We sought the pressure at which the volume per atom of Al2GaInN4 (P4/mmm) reaches 9.52 Å³, within 0.02 Å³, using PBEsol calculations in Quantum ESPRESSO 7.5. Runs are available at 0, 2, 4 and 8 GPa and at no other settings.

At 0 GPa, the calculated value is 9.85 Å³.
The value obtained so far is too high. Since pressure lowers the volume per atom, the next run was made at 2 GPa, which gives 9.77 Å³.
From the last two runs, a linear estimate puts the target at approximately 8.2 GPa. At 8 GPa, the closest available setting, the value is 9.53 Å³.
This meets the target within the tolerance, and the search is therefore complete.